This memo tracks a search on Sb2Se3 (single layer). The strain along a shortest lattice vector under uniaxial stress is varied until the band gap is 0.651 eV within 0.010 eV. All runs use PBEsol in Quantum ESPRESSO. Results can be obtained only for 0, +1, +2 and +4 %.

We begin at 0 % and get 0.722 eV.

Too high on the first run, which used an end setting. The remaining settings all lie on one side. Next: +1 %. Result: 0.682 eV.

The last two points, joined by a straight line, hit the target near +1.8 %. Next run: +2 %. Result: 0.634 eV.

No setting meets the tolerance. The target 0.651 eV lies between the results for +1 % and +2 %, two neighbouring settings. Neither is close enough. The nearest is +2 %, with 0.634 eV. A straight line between the two results reaches the target at about +1.6 %.